A crystal with the wanted degree of spin polarisation near the Fermi level among crystals that contain cobalt

This entry follows a search through 10 crystals that contain cobalt for a degree of spin polarisation near the Fermi level of 66.3 %, within 2.0 %. Each candidate is calculated in turn with PBE, using SIESTA.

Earlier calculations have already provided the volume per atom for all candidates. They are:

```
candidate  structure  volume per atom (Å³)
FeCoNi          Pmm2                 11.19
Co2NiPd         Cmmm                 12.20
CoRh            P3m1                 12.77
Fe2Co3Pt3      P-4m2                 13.20
NbCoNiIr        Pmmm                 13.23
MnCoNi6       P4/mmm                 11.18
CoPtAsI         P3m1                 19.52
AlCoNi          P3m1                 11.91
CoCu         WC type                 11.42
Co3Ni3Cu2      P-4m2                 11.15
```

Since earlier results for crystals that contain cobalt show a larger volume per atom mostly going with a lower degree of spin polarisation near the Fermi level, the search follows that pattern when choosing candidates.

A first calculation for CoRh gives a degree of spin polarisation near the Fermi level of 23.6 %.

The result is below the target, so the next candidate should have a smaller volume per atom. Co3Ni3Cu2, with 11.15 Å³, comes out at 74.3 %.

Going by a linear estimate through the last two results, the target needs a volume per atom of about 11.41 Å³. Next is CoCu, closest at 11.42 Å³, which gives 66.7 %.

That fits, so the search stops with this crystal.